The question here is at which share of P replaced by Sb the volume per atom of Al2Ga4P3N3 (Pm) comes within 0.2 Å³ of 15.1 Å³. I answered it with PET-MAD-S 1.6 calculations in UPET. I can only run the calculation at the following settings: 0, 33.3, 66.7 and 100 %.

I started at 100 %, which gives 19.1 Å³. At the extreme setting used first, the result was too high. I therefore turned to the remaining side and ran 33.3 %, which gives 16.2 Å³. A straight line through the last two runs reaches the target at about 8 %. The nearest setting available is 0 %, which gives 15.2 Å³. With this result the search is finished, after three runs in total.

The table below records every run, in the order in which I performed them.

<table>
<tr><th>share replaced (%)</th><th>volume per atom (Å³)</th></tr>
<tr><td>100</td><td>19.1</td></tr>
<tr><td>33.3</td><td>16.2</td></tr>
<tr><td>0</td><td>15.2</td></tr>
</table>